Finding a crystal with a wanted elastic constant C44 among crystals that contain indium

Which of the 11 crystals that contain indium reaches an elastic constant C44 of 62 GPa, within 2 GPa? We answer this by calculating candidates one at a time with PET-OMAD-S+D3(BJ) in UPET.

We start from the formation energy of each candidate, which earlier calculations provide:

```
candidate           formation energy (eV/atom)
Ga4InSb5 (I-4m2)                        -0.045
Ga5In2P7 (R3m)                          -0.285
In5SbAs2P2 (I-4m2)                      -0.092
Sc2AlInN4 (P3m1)                        -1.257
YInB2N4 (R3m)                            0.158
Al2GaIn2N5 (R3m)                        -0.685
InCd2AgSe4 (I-42m)                      -0.379
In4GeBi2Te (I-42m)                       0.063
In2SbAs (P-4m2)                         -0.041
AlGaIn2Sb4 (R3m)                        -0.002
Y2Al3In3N8 (R-3m)                       -0.884
```

Among crystals that contain indium, a higher formation energy has mostly gone together with a lower elastic constant C44 in earlier results. That trend helps decide which candidate to try next.

1. A first run for AlGaIn2Sb4 yields 19 GPa.
2. Too low. We therefore moved to a lower formation energy and took Al2GaIn2N5, with -0.685 eV/atom. It yields 62 GPa.

With this value inside the tolerance, the search is complete and this crystal is the answer.